We want to find the strain along [110] under uniaxial stress that brings the minimum direct gap of TeO2 (P4_12_12) to 2.847 eV, give or take 0.007 eV, using PBEsol in VASP. Runs can be done at -3.6, -2.4, -1.2 and 0 %, but not at any setting in between or beyond.

At 0 %, the first result is 2.926 eV.

The value from the first run, taken at one end of the settings, is too high. Settings on one side are all that is left to try. Next comes -2.4 %, giving 2.850 eV. With 2.850 eV at -2.4 %, the target of 2.847 eV is met after two runs.